Calculations with LDA in SIESTA are used to determine the share of Ir replaced by Co at which the lattice parameter a of IrSi (Pnma) equals 5.403 Å, within 0.010 Å. It is assumed that runs are possible at 0, 25, 50 and 100 % and at no other settings.

The first run, at 0 %, gives 5.520 Å. The first run was made at the extreme setting, and the value obtained is too high. Only settings on one side remain, so 25 % is taken next. It gives 5.473 Å. A straight line through the last two runs reaches the target at about 62 %. The nearest available setting is 50 %, which gives 5.408 Å. The required value, 5.403 Å, is reproduced within the tolerance, and the search is concluded.